Question: at which biaxial strain in the (010) plane does the band gap of Sc3Al4GaN8 (Cm) reach 3.008 eV, within 0.020 eV? Answered by calculations with PBEsol in VASP 6.6.1. Given: calculations can be carried out at -2, -1, 0, +1 and +2 % and at no intermediate or further setting.

First result, at −1 %, is 3.150 eV. The value is too high. One run does not give the direction, so a second run follows at +1 %: 3.074 eV.

By a straight line through the last two points, the target lies at about +2.7 %. Next run at +2 %, the nearest possible setting, gives 2.952 eV. The available settings do not reach 3.008 eV within the tolerance. The bracketing neighbours are +1 % and +2 %, and the closer of the two is +2 %, with 2.952 eV. Joining the two results by a straight line, the target corresponds to about +1.5 %.